# Search over biaxial strain in the (0001) plane for the effective electron mass of Hf3Se5S (R3)

Target: an effective electron mass of 0.492 mₑ for Hf3Se5S (R3), to within 0.004 mₑ. Variable: biaxial strain in the (0001) plane. Calculations: r2SCAN+D3(BJ), GPAW. Calculations are available only at -1, -0.5, 0, +0.5 and +1 %.

At 0 %, the calculation yields 0.511 mₑ. The result lies above the target. To find out which way the value moves, a run at +1 % is made, giving 0.555 mₑ. By a linear estimate from the two latest runs, the target lies at about -0.43 %. The run is made at -0.5 %, the nearest possible setting, and gives 0.490 mₑ. The deviation from the target 0.492 mₑ is within the tolerance, so the search stops here.